I wanted the biaxial strain in the (001) plane at which Sr2SiCN4 (C2/m) has a minimum optical phonon frequency of 98.3 cm⁻¹, to within 0.4 cm⁻¹. To find it, I ran PBEsol in VASP 6.6.1. The only settings available for runs are -2.4, -1.6, -0.8 and 0 %.

I began with 0 % and got 104.1 cm⁻¹. Since the starting setting was already an extreme one and the result was too high, I could only move in one direction. The next run, with −0.8 %, gives 101.0 cm⁻¹. A straight line through the last two runs reaches the target at about −1.50 %. The nearest setting available is −1.6 %, which gives 98.3 cm⁻¹. This lies within the tolerance, which ends the search after three runs.

All runs mentioned so far, in the order I made them:

| strain (%) | min. optical phonon at Γ (cm⁻¹) |
|---|---|
| 0 | 104.1 |
| −0.8 | 101.0 |
| −1.6 | 98.3 |